We wish to determine the biaxial strain in the (111) plane for which BaTaO3 (cubic perovskite) has a mean nearest-neighbour distance of 2.1967 Å, allowing a tolerance of 0.0020 Å. Each trial is a calculation with rev-vdW-DF2, carried out in CP2K 2026.2. The admissible settings for a run are -2, -1, 0, +1 and +2 %. No other values can be treated.

We begin at 0 %, which yields 2.2190 Å. We know from physics that stretching a crystal usually moves its atoms apart. With the present value too high, the appropriate next setting is -1 %, and the calculation there gives 2.2071 Å. A linear estimate from the last two results places the target near -1.9 %. We therefore run at -2 %, the nearest setting available, and obtain 2.1956 Å. The result therefore meets the target within the tolerance. In total, three runs were needed.